### Candidate selection for a required maximum atomic spin moment among single layers

Which of 9 single layers has a maximum atomic spin moment of 1.454 μB, within 0.020 μB? Candidates are calculated one by one, using r2SCAN in VASP. Structural relaxation was carried out separately, with PBE, prior to these calculations. Earlier calculations give the following values of density of states near the Fermi level for the candidates.

```json
[
  {"candidate": "Ti2ReSn2Se10", "DOS within 0.2 eV of the Fermi level (states/eV per atom)": 0.35},
  {"candidate": "HfVSe3S", "DOS within 0.2 eV of the Fermi level (states/eV per atom)": 0.26},
  {"candidate": "V2SnS6", "DOS within 0.2 eV of the Fermi level (states/eV per atom)": 0.58},
  {"candidate": "VPt2Se6", "DOS within 0.2 eV of the Fermi level (states/eV per atom)": 0.33},
  {"candidate": "ZrTiMoS6", "DOS within 0.2 eV of the Fermi level (states/eV per atom)": 0.31},
  {"candidate": "ZrTiVS6", "DOS within 0.2 eV of the Fermi level (states/eV per atom)": 0.34},
  {"candidate": "ZrVSe4", "DOS within 0.2 eV of the Fermi level (states/eV per atom)": 0.30},
  {"candidate": "VSnSe4", "DOS within 0.2 eV of the Fermi level (states/eV per atom)": 0.36},
  {"candidate": "VPt2Te6", "DOS within 0.2 eV of the Fermi level (states/eV per atom)": 0.33}
]
```

Past results for single layers suggest that a higher density of states near the Fermi level mostly means a smaller maximum atomic spin moment, and this is used to guide the search.

The first candidate is Ti2ReSn2Se10, with a maximum atomic spin moment of 1.001 μB. Next comes ZrVSe4, chosen for its lower density of states near the Fermi level of 0.30 states/eV per atom because the last result was too low, and it yields 1.444 μB. That matches the target of 1.454 μB, so this is the crystal being looked for.